We wanted to find the strain along the line at right angles to a shortest lattice vector under uniaxial stress at which W2Se3S (single layer) had a mean nearest-neighbour distance of 2.4639 Å, give or take 0.0008 Å. For that we ran Stillinger-Weber in LAMMPS. Only the settings -0.8, 0, +0.8 and +1.6 % are admissible for the calculations.

We opened with a run at 0 %. It returned 2.4584 Å. Since stretching a crystal usually moves its atoms apart, and our value was too low, we went to +1.6 % next. It came out at 2.4687 Å. From the last two runs, a linear estimate gave about +0.85 %. We could not run exactly there, so we took +0.8 % and got 2.4638 Å. This was close enough to 2.4639 Å, so no further runs were needed.